Target band gap of GaInP2 (P3m1) by varying the biaxial strain in the (0001) plane

At which biaxial strain in the (0001) plane does the band gap of GaInP2 (P3m1) reach 1.09 eV, within 0.01 eV? Calculations with r2SCAN in VASP 6.6.1 answer this. No setting other than -1.5, -0.75, 0, +0.75 and +1.5 % can be run.

At 0 %, the starting value is 1.03 eV. This falls short of the target, but a single run cannot show the direction. At -0.75 %, the second run yields 1.09 eV. That is within tolerance, so no further run is needed. The search took two runs.